Crystals of space group P2/m that contain chlorine: search for a crystal with the required density

Among 9 crystals of space group P2/m that contain chlorine, a crystal with a density of 4.3 g/cm³ (tolerance 0.1 g/cm³) was sought. Each candidate was calculated in turn with MACE-MPA-0 in MACE 0.3.16. The mean atomic mass was known for each candidate in advance:

| candidate | mean atomic mass (u) |
|---|---|
| ZrPtP2Cl2 | 69.86 |
| ScCdS2Cl | 51.39 |
| ZnGaS2Cl | 46.93 |
| GaHgS2Cl | 73.98 |
| Li5NCl2 | 14.95 |
| AlCdS2Cl | 47.79 |
| TiPtP2Cl2 | 62.63 |
| GaCdS2Cl | 56.34 |
| Y4PClO4 | 48.60 |

The candidates were ordered using a trend found in earlier results for crystals of space group P2/m that contain chlorine: those with a higher mean atomic mass mostly had a higher density.

1. The search started with ScCdS2Cl, which gave 3.5 g/cm³.
2. Since the value fell short of the target, TiPtP2Cl2 was chosen for its higher mean atomic mass of 62.63 u. The result was 5.1 g/cm³.
3. Drawing a straight line through the last two points gave a mean atomic mass of about 57.01 u. GaCdS2Cl, with 56.34 u, was nearest among those left and yielded 3.8 g/cm³.

The search ended without a match. Based on the results so far and the rule that guided the search, the wanted crystal was expected to have a mean atomic mass between 56.34 u and 62.63 u, but none of the untried candidates fell in that range. The closest result was that of GaCdS2Cl, at 3.8 g/cm³.